Sought: a crystal, out of 14 point defects in crystals that contain tellurium, whose change in volume per atom is within 0.090 % of 0.471 %. Method: PBE+D3(BJ). Program: the unnamed code. One candidate per run. For each candidate, the distance to the site's neighbours from earlier calculations is as follows.

| candidate | crystal structure | defect | mean distance to neighbours (Å) |
|---|---|---|---|
| BiSb3Te3S3 | R3m | Sn-doped, cell of 30 atoms | 2.795 |
| Pt4TeSe6S | P3m1 | As-doped, cell of 48 atoms | 2.522 |
| ZrHf2Te3Se3 | P3m1 | Ti-doped, cell of 36 atoms | 2.697 |
| In4TeSeS2 | P3m1 | Sb-doped, −1.5% biaxial strain in the (0001) plane, cell of 32 atoms | 2.829 |
| W4Te3Se5 | Cm | P-doped, cell of 24 atoms | 2.412 |
| Bi3Te2S | P-3m1 | P-doped, cell of 36 atoms | 2.766 |
| Sc2TeSe | P3m1 | S-doped, cell of 36 atoms | 2.617 |
| HfTiTe4 | P-3m1 | Bi-doped, cell of 24 atoms | 3.020 |
| InSb3Te6 | R3m | As-doped, cell of 40 atoms | 2.773 |
| Sn4Te3Se2S3 | Pm | Cl-doped, cell of 24 atoms | 2.837 |
| PtSnTe4 | P2/m | Sb-doped, cell of 24 atoms | 3.003 |
| Sn2TeSeS2 | P3m1 | P-doped, cell of 36 atoms | 2.595 |
| TaW3Te2S6 | P3m1 | As-doped, cell of 36 atoms | 2.787 |
| ZrHfTe2S2 | P3m1 | 25% I | 2.942 |

Trend for point defects in crystals that contain tellurium from earlier results: larger distance to the site's neighbours, mostly larger change in volume per atom. The search follows this trend. Run 1: S-doped Sc2TeSe, change in volume per atom -1.673 %. This is too low, so a crystal with a larger distance to the site's neighbours is next: Cl-doped Sn4Te3Se2S3, with a distance to the site's neighbours of 2.837 Å. It gives 0.760 %. Linear estimate from the last two points: target at a distance to the site's neighbours of about 2.811 Å. Closest remaining candidate: Sn-doped BiSb3Te3S3, at 2.795 Å. Result: -0.523 %. From the last two results, a linear estimate places the target at a distance to the site's neighbours of about 2.828 Å. The candidate nearest to this is Sb-doped In4TeSeS2, with a distance to the site's neighbours of 2.829 Å. It gives 0.460 %. With a deviation from 0.471 % inside the tolerance, this crystal is the one sought.